For CdS (wurtzite), the aim is a minimum direct gap of 1.99 eV, within 0.03 eV, and the quantity to be varied is the thickness of a film with (11-20) faces. The calculations were carried out at the PBE+D3 level in PySCF. The crystal structures had previously been relaxed with PBEsol. Calculations are, however, available only at 4.1, 6.2, 8.3 and 10.3 Å, so the answer must be drawn from these settings alone.

The calculation at 6.2 Å returns 2.15 eV.

The value exceeds the target. Since one run alone does not reveal the direction of change, a further calculation is performed at 8.3 Å, yielding 1.98 eV.

This falls within the tolerance, and the search concludes after two runs.